### Required pressure for a given volume per atom of TiTa2Nb2N5 (R3m)

For TiTa2Nb2N5 (R3m) I looked for the pressure that gives a volume per atom of 10.426 Å³, accepting a deviation of up to 0.020 Å³. The calculations were done with PBE in the unnamed code. My runs are limited to 0, 4, 8 and 12 GPa.

The first run, at 0 GPa, gives 10.568 Å³.

It is known that pressure lowers the volume per atom. The value I have is too high, so I stepped to 4 GPa on the appropriate side and obtained 10.434 Å³.

This is close enough to the target of 10.426 Å³, and the search ends after two runs.